**Biaxial strain in the (001) plane as a control on the in-plane stress of SiGeN2O (Cc)**

Using PET-OMAD-S in UPET, we searched for the biaxial strain in the (001) plane giving an in-plane stress of -6.3 GPa for SiGeN2O (Cc), to within 0.7 GPa. Runs were possible only at -3, -1.5, +1.5 and +3 %.

The search began at -1.5 %, with a result of -3.1 GPa. -3 % came next and gave -6.4 GPa. It was chosen because the value had been too high and more stretching needs more tensile stress. It was within the tolerance, so the search stopped there. An interpolation between the runs placed exactly -6.3 GPa at about -2.95 %.